Task: determine the pressure for which the mean nearest-neighbour distance of Si3C (R3m) equals 1.952 Å to within 0.004 Å, using PET-OMat-S calculations in UPET. The available settings are 0, 5, 10, 15 and 20 GPa. Runs cannot be performed anywhere else.

The first run, at 0 GPa, gives 2.031 Å. At present the value is too high. It is known that pressure usually brings the atoms closer together, so the search moves to 5 GPa. This gives 2.008 Å. A linear estimate from the last two runs puts the target near 17.2 GPa. We take the closest setting, 15 GPa, and obtain 1.968 Å. Linearly, the target would lie at about 19.0 GPa. The closest setting available is 20 GPa. It gives 1.953 Å. That is close enough to the target, so we stop here.